The question was which biaxial strain in the (010) plane brings the in-plane stress of Sr2Mn2O5 (Pbam) to 1.99 GPa, give or take 0.20 GPa. I answered it with MACE-MPA-0 runs in MACE 0.3.16. Keep in mind that the settings are limited to -1.5, -0.75, +0.75 and +1.5 %.

First I tried +0.75 %. The result was 1.05 GPa. The value so far is too low. We know that more stretching needs more tensile stress. So I tried +1.5 % next. It gives 2.07 GPa. This lies within the tolerance of the target. The search took two runs. Between the runs, an interpolation puts exactly 1.99 GPa near +1.441 %.